## Adjusting the pressure to set the mean nearest-neighbour distance of LaZrNO2 (Pmma)

At which pressure does the mean nearest-neighbour distance of LaZrNO2 (Pmma) reach 2.174 Å, within 0.002 Å? We answer this with SevenNet-l3i5 calculations in SevenNet 0.13.0. Runs can be carried out at 0, 2.5, 5 and 10 GPa but not in between or beyond these settings.

Our first run is at 10 GPa and gives 2.141 Å.

It is well established that pressure usually brings the atoms closer together. With the current value too low, the sensible next choice is 5 GPa, and it yields 2.157 Å.

A straight line through the last two runs reaches the target at about -0.3 GPa. The nearest available setting is 0 GPa, which gives 2.174 Å.

With the result inside the tolerance around the target of 2.174 Å, the search is complete.

All runs mentioned above appear in the table below, arranged in the order in which they were performed.

| pressure (GPa) | mean nearest-neighbour distance (Å) |
|---|---|
| 10 | 2.141 |
| 5 | 2.157 |
| 0 | 2.174 |